### Search over pressure for a chosen lattice parameter c of SnPbTeSe (R3m)

Target for SnPbTeSe (R3m): a lattice parameter c of 21.334 Å, within 0.020 Å. I vary the pressure and calculate each setting with PET-OMAD-S in UPET. Runs are possible at 0, 1, 2 and 3 GPa only, so I have to work with those points.

The first setting I try is 0 GPa. Result: 21.505 Å. The value so far is too high. Since pressure usually shortens the lattice parameters, I moved to 1 GPa, which gives 21.346 Å. That is within the tolerance, so I stop here after two runs.